The aim is to find, among 10 crystals that contain arsenic, one with a shear modulus of 22.5 GPa, give or take 0.6 GPa. Candidates are calculated one by one with PBEsol in the unnamed code. For every candidate, earlier calculations provide the formation energy, listed below.

| candidate | structure | formation energy (eV/atom) |
|---|---|---|
| GaIn3Sb2As2 | P-4m2 | -0.1172 |
| Ga5As2P3 | Imm2 | -0.3663 |
| CaInAsO | P6_3mc | -1.4428 |
| AlIn4As2P3 | R3m | -0.2425 |
| Al3InBAs5 | R3m | -0.1356 |
| AlIn5As3P3 | P3m1 | -0.2310 |
| Al2GaInSbAs3 | Cm | -0.2413 |
| GaAlAs2 | P4/mmm | -0.1406 |
| LiMgAs | P4/nmm | -0.6773 |
| Al3Sb5As4P4 | P1 | -0.0562 |

Previous results for crystals that contain arsenic point to a simple pattern. Where the formation energy is higher, the shear modulus is mostly lower, and the search follows that. The first candidate is Al2GaInSbAs3, with a shear modulus of 32.9 GPa. Above target. Next is Al3Sb5As4P4, chosen for its higher formation energy (-0.0562 eV/atom), and it gives 15.2 GPa. A linear estimate from the last two results points to a formation energy of about -0.1325 eV/atom. The closest remaining candidate is Al3InBAs5 (-0.1356 eV/atom), which gives 36.4 GPa. Too high, so the next pick has a higher formation energy. That is GaIn3Sb2As2, at -0.1172 eV/atom, and it comes out at 22.7 GPa. With 22.7 GPa, the crystal GaIn3Sb2As2 meets the target. That took four runs in total.